Tuning the lattice parameter c of Ga4As3P (P3m1) by pressure

The aim was to find the pressure at which the lattice parameter c of Ga4As3P (P3m1) came to 13.23 Å, within 0.02 Å. The runs used GFN1-xTB in tblite 0.8.0. Only a fixed set of settings was available for the simulations: 0, 1.5, 3, 4.5 and 6 GPa.

At 0 GPa, the starting point, the result was 13.34 Å. The value so far was too high. Since pressure usually shortens the lattice parameters, the next run used 1.5 GPa, which gave 13.23 Å. With that, the target of 13.23 Å was met, and the search stopped.